The aim was to find the biaxial strain in the (0001) plane for which Fe3Co3S8 (R-3m) has a maximum atomic spin moment of 1.350 μB, to a tolerance of 0.007 μB. Calculations were carried out with LDA in SIESTA 5.4.2. The geometries were taken from earlier relaxations performed with PBE. Runs are available at -1.5, 0, +1.5 and +3 % and at no other settings.

An initial calculation at +1.5 % returned 1.411 μB. The result lies above the target. To establish the trend, a second point was calculated at 0 %, giving 1.371 μB. The value moved towards the target without reaching it. A further calculation at −1.5 % returned 1.335 μB. No setting met the tolerance. The target of 1.350 μB lies between the results for −1.5 % and 0 %, which are neighbouring settings, but neither result is close enough. The nearer of the two is −1.5 %, with 1.335 μB, and linear interpolation between them places the target at about −0.9 %.